So for InN (wurtzite), we're looking for the biaxial strain in the (10-10) plane where the mean nearest-neighbour distance comes out at 2.171 Å, within 0.001 Å. The runs are PBEsol, done in VASP. We can't pick any setting we like. We can run at 0, +1, +2 and +3 %, and only there.

We start at 0 %. That gives 2.157 Å. Right now we are too low. Here is the physics: stretching a crystal usually moves its atoms apart. That points to +1 %. The result is 2.162 Å. A linear estimate from the last two runs says about +2.8 %. Closest available is +3 %. It gives 2.171 Å. That is inside the tolerance. We end the search after three runs.